### Finding the pressure that gives ZrTiPb2O6 (P4/mmm) a chosen mean nearest-neighbour distance

We ask at which pressure the mean nearest-neighbour distance of ZrTiPb2O6 (P4/mmm) reaches 2.1576 Å within 0.0020 Å, and answer this with SevenNet-0 calculations in SevenNet 0.13.0. We compute this quantity only at 0, 3, 6, 9 and 12 GPa.

The first run, at 0 GPa, gives 2.1698 Å.

Because pressure usually brings the atoms closer together and the present value is too high, we choose 6 GPa as the next setting. It gives 2.1477 Å.

Drawing a straight line through the two latest results places the target at about 3.3 GPa. At the nearest setting, 3 GPa, we find 2.1586 Å.

This run satisfies the tolerance and completes the search.

The table below lists all runs described above in the order in which we performed them.

| pressure (GPa) | mean nearest-neighbour distance (Å) |
|---|---|
| 0 | 2.1698 |
| 6 | 2.1477 |
| 3 | 2.1586 |